# Thickness of a film with (11-20) faces and the density of states near the Fermi level of ZnCd (WC type): locating a target value

The task is to find the thickness of a film with (11-20) faces at which ZnCd (WC type) has a density of states near the Fermi level of 0.449 states/eV per atom. A deviation of 0.002 states/eV per atom is allowed. Each run is a calculation with PW91, done in GPAW. The structures used here come from an earlier relaxation with PBE. A calculation is possible at 5.8, 7.3, 8.7 and 10.2 Å, but at no other setting.

We start at 10.2 Å. The result is 0.325 states/eV per atom.

The first run used a setting at one end of the range, and its value is too low. Only settings on one side remain. The next run uses 7.3 Å. It gives 0.448 states/eV per atom. The target of 0.449 states/eV per atom is reached within the tolerance. The search ends after two runs.